The aim was to find the thickness of a film with (11-20) faces at which the mean nearest-neighbour distance of GaAgO2 (R-3m) reached 1.9170 Å, within 0.0020 Å. Calculations with PBEsol in VASP were used to answer this. Only the settings 4.5, 6, 7.5 and 9 Å were available for the runs.

The search began at 9 Å, which gave 1.9566 Å. A value that was too high came from the first run, which had used the setting at the end of the range. The search therefore continued with 6 Å on the only side left, and this run gave 1.9280 Å. The direction was right but the distance too short, so 4.5 Å was tried next and gave 1.9159 Å. This was within the tolerance of the target, and the search ended after three runs.

Each run from the steps above appears in the table below, listed in the order of execution.

```
thickness (Å)  mean nearest-neighbour distance (Å)
9                                           1.9566
6                                           1.9280
4.5                                         1.9159
```